### Screening of films that contain aluminium by minimum direct gap

Search over 8 films that contain aluminium. Target minimum direct gap: 1.390 eV within 0.080 eV. Each candidate is a separate PBE calculation in CP2K. The following table gives the mean nearest-neighbour distance of each candidate. All values come from earlier calculations.

```
candidate       crystal structure                     film  mean nearest-neighbour distance (Å)
AlGa2AsPN(010)                  –   7 Å, As at the surface                                 2.06
AlBPN(11-20)                 P3m1                    7.9 Å                                 1.72
ScAlO3(001)                  Pnma                    9.9 Å                                 1.93
Al2CS(11-20)                  R3m                    8.6 Å                                 2.01
AlGaO3(100)                     –  12 Å, Al at the surface                                 1.86
AlGaSbP(11-20)               P3m1                    6.1 Å                                 2.44
AlBN2(11-20)                 P3m1                    8.6 Å                                 1.60
Al2GaP2N(100)               I-4m2                    3.7 Å                                 2.08
```

Known trend for films that contain aluminium: as mean nearest-neighbour distance rises, minimum direct gap mostly falls. The choice of candidates follows this.

The first candidate is AlGa2AsPN(010). Its minimum direct gap comes out as 1.806 eV. Too high. So the next pick has a larger mean nearest-neighbour distance. Al2GaP2N(100), with 2.08 Å, gives 1.546 eV. The value is too high, so the search moves to a larger mean nearest-neighbour distance. AlGaSbP(11-20) has 2.44 Å, and its result is 0.864 eV. No crystal found. Expected mean nearest-neighbour distance: between 2.08 Å and 2.44 Å, going by the results and the rule used to guide the search. No candidate left to try lies in that interval. Best result was Al2GaP2N(100), with 1.546 eV.